## Finding the strain along [001] under uniaxial stress that gives LiF (rock salt) a chosen uniaxial stress

Our target is a uniaxial stress of 0.786 GPa for LiF (rock salt), with a tolerance of 0.100 GPa. The setting we vary is the strain along [001] under uniaxial stress, and each run uses PBEsol in Quantum ESPRESSO 7.5. Runs are limited to -1, -0.5, +0.5 and +1 %, and no other setting can be chosen.

The search begins with a run at -1 %, which gives -1.122 GPa. The next run uses +0.5 %. It was chosen because the value so far is too low and because more stretching needs more tensile stress. The result is 0.488 GPa. A straight line through the last two runs reaches the target at about +0.78 %. The nearest setting available is +1 %, which gives 0.963 GPa. The target of 0.786 GPa lies between the results for +0.5 % and +1 %, which are neighbouring settings, but neither result is within the tolerance. The closer of the two is +1 %, with 0.963 GPa. A straight line between the two results reaches the target at about +0.81 %.

All runs described so far are summarized below, listed in the order they were performed.

```
strain (%)  uniaxial stress (GPa)
-1                         -1.122
0.5                         0.488
1                           0.963
```